The question addressed is at which biaxial strain in the (001) plane the in-plane stress of Ag3As (Pmm2) reaches 2.06 GPa, within 0.20 GPa. This is answered by PBEsol calculations in GPAW 26.7.0. For this question, results can be obtained at -2, -1, +1 and +2 % only.

A first run was made at +1 %, giving 1.16 GPa.

The result so far is too low. Given that more stretching needs more tensile stress, the appropriate next setting is +2 %, and the value obtained with it is 2.09 GPa.

The result lies within the tolerance of the target, and no further runs are made. In total, two runs were required.